Target: a mean nearest-neighbour distance of 2.444 Å for MoS2 (R3m), within 0.006 Å. Setting: share of S replaced by Se. Method: PBE+D3(BJ) in GPAW 26.7.0. The available settings are limited to 0, 25, 50, 87.5 and 100 %.

First up is 25 %, giving 2.420 Å. The value is too low so far. One run is not enough to tell which direction helps, so we try 50 % next, which gives 2.440 Å. This result is within tolerance, and the search is done.